# Protocol: the biaxial strain in the (001) plane needed for a target volume per atom of GaIn2As3 (I-4m2)

Using UPET 0.3.1 with PET-OMAD-S, I determine at which biaxial strain in the (001) plane the volume per atom of GaIn2As3 (I-4m2) is 25.98 Å³, to within 0.07 Å³. The set of settings I can compute is fixed to -3, -1.5, 0, +1.5 and +3 %, and no other setting can be checked.

The first run, at −3 %, gives 25.59 Å³. So far the value is too low. It is known that stretching a crystal usually gives it more volume. I therefore choose 0 % as the next setting and obtain 26.35 Å³. The linear estimate from the last two runs is about −1.5 %. The closest setting is −1.5 %. It gives 25.98 Å³. That meets the target of 25.98 Å³ within the tolerance, and the search ends after three runs.